Dependence of the volume per atom of GaP (wurtzite) on the biaxial strain in the (10-10) plane

Calculations with CHGNet 0.3.0, performed in the chgnet package, are used to find the biaxial strain in the (10-10) plane at which GaP (wurtzite) has a volume per atom of 20.661 Å³, allowing a deviation of 0.030 Å³. Calculations are available only at the settings -2, -1, 0, +1 and +2 %.

The search begins at 0 %, where the result is 20.821 Å³.
It is established that stretching a crystal usually gives it more volume. Since the value so far is too high, the search moved to −2 %, where the calculation gave 20.517 Å³.
The last two results, joined by a straight line, point to about −1.1 %. Since the nearest available setting is −1 %, the next run is made there. It gives 20.674 Å³.
This is close enough to the target of 20.661 Å³, and the search stops.